At which biaxial strain in the (001) plane does the strain normal to the plane of SnSiO4 (P2) come to 1.191 %? The tolerance is 0.100 %. Runs are done with PBEsol in VASP 6.6.1. Calculations can be done for -2, -1, +1 and +2 % and for no other settings.

Run 1, at −1 %: 0.532 %. The value so far is too low. It is known that a crystal that is stretched in a plane usually gets thinner across it. So the next setting is −2 %. It gives 1.216 %. This lies within the tolerance. The search ends. By interpolation, the setting for exactly 1.191 % is about −1.96 %.